## The band gap of NaMgAs (P4/nmm) as a function of the pressure

In this section I look for the pressure that brings the band gap of NaMgAs (P4/nmm) to 1.08 eV, within 0.01 eV, with calculations done in CP2K 2026.2 at the PBE level. Only the settings 0, 0.5, 1 and 2 GPa were available for the runs.

Starting at 0 GPa, the calculation returns 0.88 eV.

A value below the target was obtained in the first run, which used a setting at one end of the range. The search is therefore continued on the one remaining side, with 0.5 GPa. The result is 0.94 eV.

A linear estimate from the last two runs puts the target near 1.67 GPa, so I chose the nearest available setting, 2 GPa, where the result is 1.08 eV.

This is close enough to the target of 1.08 eV, so the search ended after three runs.